This record follows a search for the biaxial strain in the (0001) plane that brings the volume per atom of La2MgSiO6 (R-3) to 10.796 Å³, within 0.030 Å³. All runs used HSE06 in VASP. Calculations are available only at the following settings: -3.6, -2.4, -1.2 and 0 %.

Starting at 0 %, we obtain 10.979 Å³. Given that the value is too high and that stretching a crystal usually gives it more volume, the appropriate next setting is -1.2 %. It yields 10.786 Å³.

This is within the tolerance, so the search stops here. Interpolation between the runs places an exact 10.796 Å³ at about -1.14 %.